Searching crystals of three elements for a given estimated Vickers hardness

Among 12 crystals of three elements I want to find one with an estimated Vickers hardness of 16.03 GPa, within 0.40 GPa. The estimated Vickers hardness is computed with PBEsol in VASP 6.6.1 for one candidate after another.

Earlier calculations give me the mean nearest-neighbour distance for each candidate, as follows.

| candidate | structure | mean nearest-neighbour distance (Å) |
|---|---|---|
| Si4GeC3 | P-43m | 1.9910 |
| Si5SnN8 | F-43m | 1.8564 |
| Ga3Sb2As | Imm2 | 2.5212 |
| AlIn3P4 | Pmm2 | 2.4543 |
| Al3As2P | Cmc2_1 | 2.3988 |
| Ga4SbP3 | P6_3mc | 2.3937 |
| Al2GaAs3 | I-4m2 | 2.4576 |
| Al4SbAs3 | Amm2 | 2.4875 |
| AlIn2N3 | P3m1 | 2.0171 |
| AlBP2 | R3m | 2.0763 |
| Al3BP4 | P-43m | 2.1612 |
| InBP2 | R3m | 2.1182 |

For crystals of three elements, I know from earlier results that the estimated Vickers hardness mostly falls as the mean nearest-neighbour distance rises. Where I need a lower estimated Vickers hardness, I pick a candidate whose mean nearest-neighbour distance is larger.

Starting with InBP2, I get 6.45 GPa.

The result is too low. The next candidate should have a smaller mean nearest-neighbour distance, so I take Si5SnN8, with 1.8564 Å, and obtain 27.99 GPa.

Drawing a straight line through the two latest points, I expect the target at a mean nearest-neighbour distance of about 2.0018 Å. I take Si4GeC3, at 1.9910 Å, the nearest one left, and obtain 16.07 GPa.

This is close enough to the target of 16.03 GPa, so I stop here with this crystal after three runs.